Calculations with PET-OMat-S+D3(BJ) in UPET 0.3.1 are used to find the strain along [1-100] under uniaxial stress at which the uniaxial stress of CdCl2 (R-3m) comes to -0.65 GPa, within 0.06 GPa. The available runs cover -1.5, -0.75, +0.75 and +1.5 % and nothing in between.

Starting from +0.75 %, the calculation gives 0.31 GPa.

So far the result is too high, and more stretching needs more tensile stress. That points the search toward -0.75 %, where the value becomes -0.33 GPa.

A linear estimate based on the last two runs lands at about -1.50 %, so the next run uses -1.5 %, the nearest available setting. It gives -0.65 GPa.

This result falls inside the tolerance, and the search stops here.